# The biaxial strain in the (001) plane at which Ti3NbC4 (Pmmm) reaches a given strain normal to the plane

At what biaxial strain in the (001) plane does the strain normal to the plane of Ti3NbC4 (Pmmm) come to -1.2 %, within 0.1 %? This is answered by calculations with PBEsol, carried out in VASP. The settings covered by the runs are -2.4, -1.2, +1.2 and +2.4 %. No other settings can be checked with this data.

The first setting tried is +1.2 %, and the result is -0.6 %.

The current value is too high, and a crystal that is stretched in a plane usually gets thinner across it. The search therefore moves to +2.4 %, which gives -1.2 %. That lies close enough to the target of -1.2 %, so no further runs are needed.